For GdScO3 (P-3m1), the lattice parameter c depends on the share of Gd replaced by In. We look for the setting that gives 23.0238 Å, within 0.0200 Å, using MACE-MPA-0 in MACE. Only a fixed set of settings can be run: 0, 25, 50, 75 and 100 %.

The first run, at 100 %, gives 24.0123 Å. The first setting tried was the outermost one available. The value it produced was too high. Only one direction is left open. The next run uses 75 % and returns 23.4658 Å. The last two runs define a straight line. It meets the target at about 55 %, so we take the nearest setting, 50 %. The result is 23.0753 Å. The direction was right and the step too short. A run further on, at 25 %, gives 23.0135 Å. That value is near enough to the target, so we stop after four runs.